Among 14 crystals that contain mercury, which reaches a formation energy of −0.22 eV/atom to within 0.01 eV/atom? Calculations with CP2K at the LDA level, one crystal at a time, decide it. Below are the mean nearest-neighbour distances of the candidates, as found in earlier calculations.

```
candidate   structure  mean nearest-neighbour distance (Å)
ZnHg3Se2S2       P3m1                                2.487
MgHgSe2         P-4m2                                2.581
Hg2SeS           P3m1                                2.553
Zn3HgTe3S        Pmm2                                2.482
CdHgSeS          Pmm2                                2.548
Al2HgTe4        P-42m                                2.655
Hg6Te5Se         P3m1                                2.759
HgGeTeSe       P4/mmm                                2.872
ZnCdHgTe3        Imm2                                2.710
Hg5TeSeS3        Imm2                                2.582
HgPbTeS          P3m1                                2.688
Hg3TeSe2         P3m1                                2.658
NaHgSb       P6_3/mmc                                2.967
Ga2HgTe4          I-4                                2.646
```

The choice is guided by earlier results for crystals that contain mercury: where the mean nearest-neighbour distance is larger, the formation energy is mostly higher.

1. First up is ZnHg3Se2S2: −0.33 eV/atom.
2. Below the target, hence Hg5TeSeS3 next, whose mean nearest-neighbour distance of 2.582 Å is larger. Result: −0.22 eV/atom.

The result is within tolerance, so this is the crystal sought, and the search ends after two runs.